**On the formation energy of crystals that contain silicon and the search for a target value**

We search 10 crystals that contain silicon for a formation energy of -0.47 eV/atom, allowing a tolerance of 0.04 eV/atom. Each candidate is treated individually with GPAW 26.7.0 at the r2SCAN level.

Earlier calculations provide the volume per atom for every candidate, as summarised in the following table.

\begin{tabular}{lrr}
\hline
candidate & structure & volume per atom (Å³) \\
\hline
SrPtSi3 & I4mm & 18.6 \\
CuSiSN & P6\_3mc & 19.6 \\
LuYSi2O7 & C2 & 12.8 \\
SiGe11 & P3m1 & 22.6 \\
SiGe4Sn3 & R3 & 24.6 \\
Ti2SiGe & C2/m & 15.2 \\
Si3Ge11Sn2 & Pm & 23.7 \\
HfSi & Cmmm & 17.6 \\
NbWSi4 & Amm2 & 14.3 \\
HfNbRu4Si4 & P4/mmm & 15.2 \\
\hline
\end{tabular}

Within crystals that contain silicon, a larger volume per atom has mostly been found together with a higher formation energy in previous results, and this observation informs which candidate is examined next.

The search starts with CuSiSN, which gives 0.50 eV/atom. This result is too high, so a crystal with a smaller volume per atom is chosen next: Ti2SiGe, with a volume per atom of 15.2 Å³. It gives -0.51 eV/atom. This crystal is therefore the one sought, and the search ends after two runs.